We want the share of Zr replaced by Nb that brings the density of Zr3Mn8Al (P3m1) to 7.926 g/cm³, give or take 0.030 g/cm³. Calculations with SevenNet-0, run in SevenNet 0.13.0, are used to find it. Worth bearing in mind that runs are limited to 0, 33.3, 66.7 and 100 %.

First run at 33.3 %: 7.551 g/cm³.

The result falls short of the target, but one run alone says nothing about the direction, so 0 % is tried next and gives 7.369 g/cm³.

The last step went the wrong way, so the next run is at 66.7 %, on the other side. It gives 7.721 g/cm³.

That step helped but fell short, and the next run goes on to 100 %. Result: 7.931 g/cm³.

This meets the target of 7.926 g/cm³ to within the tolerance, and the search ends.